# Pressure needed to reach a target maximum zone-centre phonon frequency without LO shift for KCl (rock salt)

Goal: find the pressure at which KCl (rock salt) has a maximum zone-centre phonon frequency without LO shift of 176.1 cm⁻¹ within 5.0 cm⁻¹, using PW91 calculations in Quantum ESPRESSO. Runs are possible only at 0, 2, 4 and 8 GPa.

A first calculation at 0 GPa returns 128.9 cm⁻¹. With the first run at a limit of the range and its value too low, the remaining choices all lie on one side. The run at 2 GPa yields 160.7 cm⁻¹. Moving further in the same direction, a run at 4 GPa yields 184.4 cm⁻¹. The search ends without a match. Results for 2 GPa and 4 GPa, which are neighbours among the available settings, lie on either side of 176.1 cm⁻¹, yet both fall outside the tolerance. The nearer one is 4 GPa, with 184.4 cm⁻¹. Linear interpolation puts the target at roughly 3.3 GPa.

All runs described above are listed below in the order in which they were made.

```
pressure (GPa)  max. phonon at Γ, no LO shift (cm⁻¹)
0                                              128.9
2                                              160.7
4                                              184.4
```